Search over biaxial strain in the (001) plane for a target minimum direct gap in SnCO4 (I-4)

We looked for the biaxial strain in the (001) plane at which SnCO4 (I-4) has a minimum direct gap of 3.226 eV, to within 0.005 eV, using PBE in VASP. The possible settings were -2.4, -1.2, 0, +1.2 and +2.4 %, and runs were restricted to these.

The search began at -2.4 %. The result was 3.269 eV. After the first run at the end of the range gave too high a value, the only settings left were on one side of it. We ran 0 % next. The result was 3.226 eV. The value was within the tolerance, so we stopped after two runs.